### AlPO4 (P3_221): choosing the shear strain between [0001] and [11-20] to reach a target minimum direct gap

We want to find the shear strain between [0001] and [11-20] at which AlPO4 (P3_221) has a minimum direct gap of 7.574 eV, give or take 0.005 eV. The runs use HSE06@PBE in GPAW. Structural relaxation was done beforehand with PBE. We can run the calculation at 0, +2.25, +4.5 and +6.75 %, and at no other setting.

We start at +2.25 % and obtain 7.559 eV.

This is too low, and one run does not tell us which way to go, so a second run is made at +6.75 %. It gives 7.466 eV.

That step moved away from the target. The next run is at 0 %, on the other side, and gives 7.573 eV.

That is close enough to the target of 7.574 eV, and the search stops after three runs.